## The formation energy of crystals that contain hafnium compared with a target value

Among 15 crystals that contain hafnium, the question is which has a formation energy of -2.5400 eV/atom, within 0.1000 eV/atom. To answer it, candidates are calculated in turn with PBEsol in CP2K. The table below lists the volume per atom of each candidate, taken from earlier calculations.

\begin{tabular}{lrr}
\hline
candidate & structure & volume per atom (Å³) \\
\hline
HfNb7N8 & Cmmm & 10.6 \\
HfGe2N4 & Pm & 13.9 \\
Hf2SN & P4/mmm & 14.0 \\
Hf6C5 & C2/m & 13.2 \\
ZrHf2TaN4 & R-3m & 11.2 \\
HfTiSiGe & Pmm2 & 16.5 \\
HfAl & P4/mmm & 18.5 \\
ZrHfGe2O8 & Cm & 12.6 \\
HfNb2V2N5 & R3m & 9.9 \\
Zr2Hf3SnO2 & C2 & 17.6 \\
ZrHf3O8 & I-42m & 10.9 \\
Hf3Rh3Si2Ge & P-6 & 15.7 \\
HfO2 & rutile & 12.2 \\
HfSiGeSnO8 & I-4m2 & 11.4 \\
Hf3WO8 & C222 & 13.3 \\
\hline
\end{tabular}

For crystals that contain hafnium, previous results suggest a simple guide: where the volume per atom is larger, the formation energy is mostly higher as well. The candidates are picked with this in mind. First calculated is Hf3Rh3Si2Ge, and the result is -1.0030 eV/atom. Because this is too high, we try HfO2, which has a smaller volume per atom (12.2 Å³), and obtain -3.6770 eV/atom. A linear estimate from the last two results places the target near a volume per atom of 13.7 Å³. The closest remaining candidate is HfGe2N4, at 13.9 Å³. It gives -0.6161 eV/atom. Joining the last two results by a straight line, the target falls at a volume per atom of roughly 12.8 Å³. Among those left, ZrHfGe2O8 with 12.6 Å³ is nearest, and its result is -2.5123 eV/atom. This crystal meets the target of -2.5400 eV/atom, and the search stops after four runs.